The target is a band gap of 4.6 eV, within 0.2 eV. There are 9 crystals of four elements to choose from. Each is calculated in turn with revPBE+D3(BJ) in CP2K 2026.2. The structures used here were relaxed with PBE before these calculations were made. For each candidate, the known mean atomic mass is shown in the table.

| candidate | structure | mean atomic mass (u) |
|---|---|---|
| SrHgTeO | Cmcm | 108.0 |
| Al3AsP2O12 | C2 | 22.8 |
| Ga2In3Sb2As3 | R3m | 95.2 |
| Zn2Cd3Se2S3 | Cm | 72.2 |
| AlIn2SbAs2 | Imm2 | 88.0 |
| Sb2AsPO10 | C2 | 36.4 |
| AlGaIn3N5 | Cm | 51.1 |
| K4NaAgCl6 | Cmmm | 41.7 |
| SiGeCO6 | P2 | 23.2 |

We choose candidates using a trend in earlier results for crystals of four elements. In these, the band gap is mostly smaller when the mean atomic mass is higher.

For SrHgTeO, the first candidate, the calculated band gap is 0.2 eV. Since the value is too low, we move to a lower mean atomic mass. The candidate is Sb2AsPO10 (36.4 u), which gives 2.0 eV. The result is below the target. The next choice is Al3AsP2O12, with a lower mean atomic mass of 22.8 u. It gives 4.5 eV. This matches the target of 4.6 eV. The search stops with this crystal.